Task: find the share of Nb replaced by Zr that gives Ta3Nb3Sn2 (Pmm2) a lattice parameter a of 5.391 Å, within 0.007 Å. The answer comes from PET-MAD-S 1.6 calculations done in UPET. The available settings are 0, 33.3, 66.7 and 100 %, and no others can be run.

Starting at 0 %, the calculation gives 5.258 Å. An end setting was tried first, and the value it gave lies below the target. The remaining candidates are therefore all on one side. 66.7 % is next and yields 5.341 Å. The last step went the right way but not far enough. The next run, further on at 100 %, gives 5.394 Å. This is within the tolerance. The search is complete. Between the runs, the value would be exactly 5.391 Å at about 98.1 %, by interpolation.

The runs above are gathered in one table, in the order of calculation.

<table>
<tr><th>share replaced (%)</th><th>a (Å)</th></tr>
<tr><td>0</td><td>5.258</td></tr>
<tr><td>66.7</td><td>5.341</td></tr>
<tr><td>100</td><td>5.394</td></tr>
</table>